The aim is to find the share of Zn replaced by Mg that gives ZnSe (zinc blende) a bulk modulus of 50.0 GPa, within 0.9 GPa. This is worked out with a series of calculations using PET-OMAD-S in UPET. The choice is limited to the settings that can actually be calculated, namely 0, 25, 50, 75 and 100 %.

We start at 50 % and get 53.1 GPa.

The value is above the target, and it is not yet clear which way the setting should change. At 0 % the result is 62.3 GPa.

A linear estimate from the last two runs points to about 67 %. The nearest setting we can use is 75 %, and it gives 49.4 GPa.

With this result inside the tolerance, the search is complete after three runs.